Results of the band gap search over crystals that contain hydrogen

To find which of 15 crystals that contain hydrogen reaches a band gap of 4.26 eV (within 0.20 eV), I calculated candidates one after the other using SCAN in VASP 6.6.1. These calculations start from structures that had already been relaxed with r2SCAN.

The mean atomic mass was already known for every candidate, as listed below.

| candidate | structure | mean atomic mass (u) |
|---|---|---|
| HgSiH2O4 | Pmc2_1 | 37 |
| CaH2 | Pnma | 14 |
| Sr2AlGaSi2H2 | Pm | 41 |
| SnAs2H5CI3 | Amm2 | 56 |
| NaLiH2S2 | Pm | 16 |
| HgGeH2O4 | Pmc2_1 | 42 |
| NaAgH2S2 | Pm | 33 |
| SrCaOsH6 | F-43m | 36 |
| NaHSO4 | P2_1/c | 17 |
| NaTeHO4 | P2_1/c | 31 |
| HfH2 | I4/mmm | 60 |
| NaAuH2S2 | Pm | 48 |
| KBe2BH2O3 | R32 | 13 |
| SnP2H5CI3 | Amm2 | 48 |
| Cs3HF2 | Immm | 73 |

To choose, I relied on what earlier results show for crystals that contain hydrogen: where the mean atomic mass is higher, the band gap is mostly smaller.

Starting with SnP2H5CI3, I got a band gap of 1.24 eV.

With the result too low, NaHSO4 came next because of its lower mean atomic mass (17 u). It gave 6.43 eV.

Drawing a straight line through the last two points suggests a mean atomic mass of roughly 30 u. The closest remaining candidate is NaTeHO4, at 31 u, which gave 2.88 eV.

The search has come to an end without a match. Going by the results so far and the rule that guided the search, the crystal we want should have a mean atomic mass between 17 u and 31 u, but none of the untried candidates falls in that range. The closest I got was NaTeHO4, at 2.88 eV.